### Which of the crystals of space group P4/mmm has the elastic constant C11 we want

Goal: find, among 10 crystals of space group P4/mmm, a crystal with an elastic constant C11 of 303 GPa, within 10 GPa. We run MACE-MPA-0 in MACE on one candidate at a time.

For each candidate, the mean nearest-neighbour distance is already known from earlier calculations, as shown in the table.

| candidate | mean nearest-neighbour distance (Å) |
|---|---|
| LiPd4Bi2P | 2.59 |
| YInN2 | 2.40 |
| HgCdTe2 | 3.08 |
| ZrHfV2N4 | 2.17 |
| Sc2AlGaN4 | 2.16 |
| Nb2AgRu | 2.79 |
| ZrHfN2 | 2.28 |
| Hf5CrN6 | 2.18 |
| Ta3NbO8 | 2.14 |
| Ti2CoMo | 2.65 |

Here's a helpful pattern: among crystals of space group P4/mmm, the mean nearest-neighbour distance and the elastic constant C11 tend to move in opposite directions. A larger mean nearest-neighbour distance mostly means a lower elastic constant C11. First up is ZrHfV2N4: 384 GPa. Since the result is above the target, we pick YInN2 with its larger mean nearest-neighbour distance of 2.40 Å. That gives 304 GPa. This crystal fits, and the search ends after two runs.